Task: find the strain along [010] under uniaxial stress that gives HfO2 (Pca2_1) a mean nearest-neighbour distance of 2.0603 Å, within 0.0009 Å. The answer comes from PBE calculations done in VASP. Only -2.4, -1.6, -0.8 and 0 % are possible as settings for the runs.

The first setting is 0 %, and it gives 2.0667 Å.

So far the result is too high. It is known that stretching a crystal usually moves its atoms apart. This points to −1.6 % as the next setting, which gives 2.0577 Å.

A linear estimate from the last two runs points to about −1.14 %. The closest setting on offer is −0.8 %. It gives 2.0623 Å.

Among the available settings, none hits the target. The results for −1.6 % and −0.8 % bracket 2.0603 Å, and these two settings are neighbours. The better of them is −0.8 %, with 2.0623 Å. By linear interpolation, the target would be reached at roughly −1.15 %.